Search log for ZrHfTiN3 (I4mm): which biaxial strain in the (100) plane gives a volume per atom of 11.56 Å³, with a tolerance of 0.02 Å³? Each point is a SevenNet-l3i5 calculation in SevenNet 0.13.0. Available settings for the runs: 0, +0.75, +1.5 and +2.25 %, and no others.

Run 1, at +0.75 %, comes out at 11.42 Å³. Because stretching a crystal usually gives it more volume, a value that is too low means stepping toward +2.25 %. Result: 11.62 Å³. From the last two runs, a linear estimate gives roughly +1.80 %. The closest setting that can be run is +1.5 %, and it yields 11.52 Å³. Outcome: nothing within tolerance. Results for the neighbouring settings +1.5 % and +2.25 % lie on either side of 11.56 Å³. +1.5 % comes closest with 11.52 Å³, and a straight line between the two reaches the target at about +1.80 %.